## Share of Zn replaced by Be as a control on the volume per atom of Mg3Zn3Cd2S8 (Cmm2)

We ask at which share of Zn replaced by Be the volume per atom of Mg3Zn3Cd2S8 (Cmm2) reaches 21.595 Å³, within 0.200 Å³, and answer this with calculations using r2SCAN in VASP. Runs are available at 0, 33.3, 66.7 and 100 % and at no other settings.

Starting at 66.7 %, we find 20.531 Å³. We need a second point to find the direction, as the result is too low. At 0 %, the calculation yields 22.055 Å³. The two most recent runs define a straight line that meets the target at about 20 %. The run at 33.3 %, the nearest available setting, gives 21.272 Å³. The search ends without a match. Settings 0 % and 33.3 % bracket the target of 21.595 Å³, yet both miss it by more than the tolerance. The nearer result belongs to 33.3 %, at 21.272 Å³, and a straight line through the two results crosses the target at about 20 %.

All of these runs appear in the following table, in the order in which they were carried out.

```
share replaced (%),volume per atom (Å³)
66.7,20.531
0,22.055
33.3,21.272
```